**Search over pressure for a target mean nearest-neighbour distance in Y2Al8Co (P4/mmm)**

This section follows a search for the pressure that brings the mean nearest-neighbour distance of Y2Al8Co (P4/mmm) to 2.69 Å, with a tolerance of 0.01 Å, based on CHGNet 0.3.0 runs in the chgnet package. Runs are available at 0, 5, 10 and 15 GPa and at no other settings, which means the setting in question can only be one of these.

The search begins at 0 GPa, where the result is 2.73 Å. It is known that pressure usually brings the atoms closer together. With the current value too high, this pointed the search toward 5 GPa, and the run there gave 2.70 Å. That is close enough to 2.69 Å to fall within the tolerance, and no further runs were needed.